## Finding the biaxial strain in the (100) plane for a set volume per atom in SbSBr (Pnma)

The search varies the biaxial strain in the (100) plane until the volume per atom of SbSBr (Pnma) matches 26.40 Å³ within 0.05 Å³, using PBE+D3(BJ) in VASP. Only the settings -1.2, 0, +1.2 and +2.4 % are available for this search.

A first run at 0 % returns 26.06 Å³. The current value is too low. It is known that stretching a crystal usually gives it more volume. This points the search to +2.4 %, and the run there gives 26.77 Å³. A straight line through the two latest results meets the target near +1.1 %. The closest available setting is +1.2 %, which gives 26.42 Å³. With this result inside the tolerance, the search concludes after three runs.